Searching crystals that contain zinc for a wanted shear modulus

Suppose we need a shear modulus of 16 GPa, within 3 GPa, and have 11 crystals that contain zinc to choose from. Using MACE-MPA-0+D3(BJ) in MACE 0.3.16, we calculate the shear modulus of one candidate after another. Here is the formation energy of each candidate, as found in earlier calculations.

| candidate | structure | formation energy (eV/atom) |
|---|---|---|
| Mg2Zn5O7 | R3m | −1.9280 |
| ZnSe | wurtzite | −0.6867 |
| ZnCd3Cl8 | C2/m | −1.2817 |
| ZnO | zinc blende | −1.5708 |
| MgZnO2 | R-3m | −2.2272 |
| HfZnAl2N4 | Pm | −1.2307 |
| Zn2Sn2AsP3 | C2 | −0.1645 |
| Sc3Zn2GaO8 | R-3m | −2.8137 |
| Sr4MgZnB4O12 | C2/m | −2.8951 |
| Zn2CdTe3 | Cmc2_1 | −0.3733 |
| MgZn5Hg2Te4S4 | P1 | −0.5000 |

In earlier results for crystals that contain zinc, the shear modulus mostly falls as the formation energy rises, so a higher formation energy points to a lower shear modulus. This guides our choice.

The first candidate is ZnO, with a shear modulus of 40 GPa. Since the value is too high, the next candidate has a higher formation energy: MgZn5Hg2Te4S4 with −0.5000 eV/atom, giving 14 GPa. This crystal meets the target within the tolerance, and the search ends after two runs.